**Finding a crystal with a chosen minimum direct gap among crystals that contain aluminium**

Here we search among crystals. There are 10 crystals that contain aluminium to choose from. We want a minimum direct gap of 1.99 eV (within 0.09 eV). Each calculation uses GPAW with rSCAN and covers one candidate. Before these calculations, each structure was relaxed with PBEsol.

To guide the choice, we use the mean atomic mass. It is known for all candidates, as listed below.

```
candidate,mean atomic mass (u)
GaAlN2 (P-4m2),31.18
Al2GaInN4 (P-42m),36.82
AlIn2N3 (P3m1),49.77
GaAlN2 (P4/mmm),31.18
GaAlSb2 (P3m1),85.06
AlGa2Sb2P (I-4m2),73.49
HgAl2Se4 (I-4),81.49
AlGa7As5P3 (Pm),61.41
AlGa2AsP2 (P3m1),50.55
YAlN2 (P3m1),35.98
```

Among crystals that contain aluminium, a higher mean atomic mass mostly goes with a smaller minimum direct gap. This guides our choice.

First up: GaAlSb2. We get a minimum direct gap of 0.53 eV.

To bring the value up, the next candidate has a lower mean atomic mass: AlGa2AsP2 (50.55 u). The result is 1.97 eV.

This crystal meets the target, 1.99 eV, and we stop after two runs.